Task: find the share of Zn replaced by In at which the lattice parameter a of Zn2Al3 (P-1) reaches 2.797 Å, within 0.002 Å. Each trial is a PBEsol calculation in VASP 6.6.1. For this exercise, the available settings are limited to 0, 25, 50 and 100 %.

A first calculation at 100 % yields 3.050 Å. Since the starting setting was an extreme one and its result came out too high, the search can only move in one direction. Trying 25 % gives 2.792 Å. The target lies between the results at 25 % and 100 %, so the next run is at 50 %, between the two. It gives 2.798 Å. Since this is within the tolerance, no further runs are needed. In total the search took three runs. Exactly 2.797 Å corresponds, by interpolation between the runs, to about 45.8 %.